At which strain along [010] under uniaxial stress does the mean nearest-neighbour distance of HfO2 (Pca2_1) reach 2.053 Å, within 0.001 Å? Calculations with PET-MAD-S 1.6 in UPET 0.3.1 answer this. Runs are possible only at -3, -2, -1 and 0 %.

A first calculation at 0 % returns 2.064 Å.

Next is −1 %, chosen because stretching a crystal usually moves its atoms apart and the value so far is too high. It gives 2.058 Å.

From the last two results, a straight line suggests roughly −1.8 %. The nearest choice is −2 %, which gives 2.052 Å.

The target of 2.053 Å is met within the tolerance, and the search is complete after three runs.